Searching among films that contain chlorine for a given ionisation energy

Among 9 films that contain chlorine, which one has an ionisation energy equal to 7.7 eV, to within 0.2 eV? We answer this by calculating the ionisation energy of candidates in turn, using HSE06@PBE in GPAW. Before these calculations were made, each structure was relaxed using PBE.

For each candidate the band gap has been calculated before, and the values are listed in the table.

| candidate | crystal structure | film | band gap (eV) |
|---|---|---|---|
| Ag2BrCl(11-20) | R-3m | 8.1 Å | 2.484 |
| Cs6IClO2(11-20) | P-6m2 | 8.1 Å | 2.754 |
| K2PdCl6(111) | Fm-3m | 5.7 Å | 2.715 |
| BaCl2(010) | Pnma | 7.1 Å | 6.547 |
| Li2BrCl(110) | P4/mmm | 16.0 Å | 6.489 |
| LiYNCl(11-20) | R3m | 7.0 Å | 2.892 |
| K2NaCl3(11-20) | P-3m1 | 8.6 Å | 5.634 |
| CsKSnCl6(110) | F-43m | 7.4 Å | 4.074 |
| Li3AgBrCl3(100) | I4mm | 7.8 Å | 4.286 |

Among films that contain chlorine, a larger band gap has mostly gone with a higher ionisation energy in earlier results, and this guides which candidate to try. The search opens with BaCl2(010), which gives 8.4 eV. The result is above the target. The next candidate should have a smaller band gap, and K2NaCl3(11-20), at 5.634 eV, gives 7.0 eV. The straight line through the last pair of results reaches the target at a band gap of about 6.090 eV. We therefore take Li2BrCl(110), whose band gap is 6.489 eV, and find 7.8 eV. This crystal is therefore the one we wanted, found after three runs.